For Hf3Mo3Sn2 (R32), the in-plane stress should reach 2.214 GPa, within 0.500 GPa. The biaxial strain in the (11-20) plane needed is found with r2SCAN in VASP 6.6.1. The choice is limited to -2.4, -1.2, +1.2 and +2.4 %, since runs are possible only there.

The first run, at −2.4 %, gives −6.494 GPa.
−1.2 % comes next and gives −2.942 GPa. It was chosen because the value so far is too low and more stretching needs more tensile stress.
A linear estimate from the last two runs puts the target near +0.5 %. The closest available setting is +1.2 %, which gives 2.391 GPa.
The target is reached at +1.2 %, where the value is 2.391 GPa.